Matching a required change in volume per atom among point defects in crystals that contain lanthanum

Calculations with PET-OMAD-S in UPET, made for one candidate at a time, are to find which of 8 point defects in crystals that contain lanthanum has a change in volume per atom of 3.2 %, within 0.2 %.

Previous calculations provide the distance to the site's neighbours for all candidates.

```
candidate     crystal structure                      defect  mean distance to neighbours (Å)
LiLaSnP2                   Pmmm                      25% Hf                            2.820
LaRu3B2                  P6/mmm  Cl-doped, cell of 36 atoms                            2.277
La2Sb                    I4/mmm  Sn-doped, cell of 30 atoms                            3.369
La5Pb3Cl               P6_3/mcm  Si-doped, cell of 36 atoms                            3.507
KLaTi2O6                   Amm2  Bi-doped, cell of 40 atoms                            2.733
La2Ti2SiO9                 C2/m   Y-doped, cell of 28 atoms                            2.399
La2Zn2SbAsO2               P4mm  Cd-doped, cell of 32 atoms                            2.872
Ba2LaTaO6                   R-3                     16.7% F                            2.242
```

For point defects in crystals that contain lanthanum, previous results indicate that the change in volume per atom is mostly smaller where the distance to the site's neighbours is larger. The search uses this to select candidates.

The search starts with Bi-doped KLaTi2O6, which gives 0.5 %. Since the value is too low, Ba2LaTaO6 with 16.7% F is chosen next for its smaller distance to the site's neighbours of 2.242 Å. It yields 3.2 %. With this result the search is complete after two runs, and this crystal is the one sought.